Calculations with PBE, performed in VASP, are used to determine the biaxial strain in the (0001) plane at which TiMoN2 (P-6m2) attains a Fermi velocity of 2.009 ×10⁵ m/s, to within 0.009 ×10⁵ m/s. The set of settings at which calculations were possible is limited to -0.8, 0, +0.8 and +1.6 %.

At 0 %, the initial run yields 2.037 ×10⁵ m/s. The result exceeds the target, but one run alone does not show which way to move. A second run at +0.8 % gives 1.992 ×10⁵ m/s. The search ends without a suitable setting. Although 2.009 ×10⁵ m/s lies between the results for 0 % and +0.8 %, which are adjacent among the available settings, both fall outside the tolerance. Of these, +0.8 % comes closest, giving 1.992 ×10⁵ m/s, and a straight line between the two results would reach the target near +0.50 %.